# Tuning the uniaxial stress of Pa3Sb4 (I-43d) by means of the strain along [110] under uniaxial stress

This workflow searches for the strain along [110] under uniaxial stress that brings the uniaxial stress of Pa3Sb4 (I-43d) to 1.017 GPa (tolerance 0.100 GPa). Each run is an r2SCAN calculation in the unnamed plane-wave code. Runs are possible at -1, -0.5, +0.5 and +1 % and at no other setting.

The first run, at -1 %, gives -1.159 GPa. At this point the result is too low. It is known that more stretching needs more tensile stress, so the search moves to -0.5 %, obtaining -0.571 GPa.

The last two runs, joined by a straight line, point to about +0.85 %. Running at the nearest available setting, +1 %, gives 1.073 GPa. The result is close enough to 1.017 GPa, and the search stops here after three runs.

A complete list of the runs, in chronological order, is given below.

| strain (%) | uniaxial stress (GPa) |
|---|---|
| -1 | -1.159 |
| -0.5 | -0.571 |
| 1 | 1.073 |